# Screening crystals that contain iron by density

Among 15 crystals that contain iron, which one has a density of 9.43 g/cm³ (within 0.40 g/cm³)? We compute candidates singly with MACE-MPA-0 in MACE 0.3.16.

The table below lists the known mean atomic mass of each candidate.

```
candidate    structure  mean atomic mass (u)
SrHfFe2O6           R3                    47
FeCoNiW           Cmme                    89
ScFeBi2O6           R3                    61
FeMo3N4           P2/m                    50
NbFeO4            Cmmm                    35
FeNi2Pt3          Pmmm                   126
Fe2Co3Pt          Cmmm                    81
FeNi6Pt          Fm-3m                    75
MnFeNiPdPt4       Amm2                   132
Fe2Pt             C2/m                   102
TaFePb2O6         Pmm2                    75
Sr2FeO3F        P4/nmm                    43
FeWSi2            Amm2                    74
Fe8CN            Fm-3m                    47
FeCoPt            P3m1                   103
```

Among crystals that contain iron, a higher mean atomic mass mostly goes with a higher density, according to earlier results. This guides our choice of candidates. First we compute FeCoPt and find a density of 12.95 g/cm³. The result exceeds the target. Next comes FeWSi2, whose mean atomic mass is lower at 74 u, and it yields 9.44 g/cm³. That matches the target 9.43 g/cm³ within the tolerance, and the search stops at this crystal after two runs.